One candidate at a time, the mean nearest-neighbour distance is calculated with PET-OMAD-S in UPET until one of 12 crystals of two elements gives 2.7358 Å within 0.0400 Å.

Candidates with their known mean atomic mass:

\begin{tabular}{lrr}
\hline
candidate & structure & mean atomic mass (u) \\
\hline
VRu & CsCl type & 76.01 \\
BBr3 & P6\_3/m & 62.63 \\
NaPb & P4/mmm & 115.09 \\
LiMg & P-6m2 & 15.62 \\
NbMo & Cmm2 & 94.43 \\
Al3Pt & P-6m2 & 69.01 \\
ZrOs2 & P6\_3/mmc & 157.23 \\
LaZn5 & P6/mmm & 77.63 \\
Si7C & R3m & 26.08 \\
Ta5Nb & P2/m & 166.28 \\
Si5C & P-3m1 & 25.41 \\
SnPb & rock salt & 162.95 \\
\hline
\end{tabular}

For crystals of two elements, mean atomic mass and mean nearest-neighbour distance have mostly risen together in earlier results: a higher mean atomic mass, a larger mean nearest-neighbour distance. Candidates are picked accordingly. The first candidate, Ta5Nb, gives 2.8182 Å. Since the value is above the target, ZrOs2 follows, with its lower mean atomic mass of 157.23 u. It gives 2.6965 Å. The target was 2.7358 Å, and this crystal meets it. Search stopped after two runs.